The question was at which strain along [0001] under uniaxial stress the elastic constant C13 of NaInO2 (R-3m) would be 51 GPa, with a tolerance of 1 GPa. It was answered by runs with PBEsol in Quantum ESPRESSO. At no setting other than -2.25, -1.5, -0.75 and 0 % was a run possible.

Starting at -0.75 %, the calculation returned 48 GPa. The value lay below the target. Since a single run gave no direction, a second was made at 0 %, giving 45 GPa. A linear estimate from the last two runs gave about -1.50 %, and the calculation was therefore made at -1.5 %, the nearest setting, yielding 51 GPa. The target of 51 GPa was thereby met within the tolerance, and the search ended after three runs.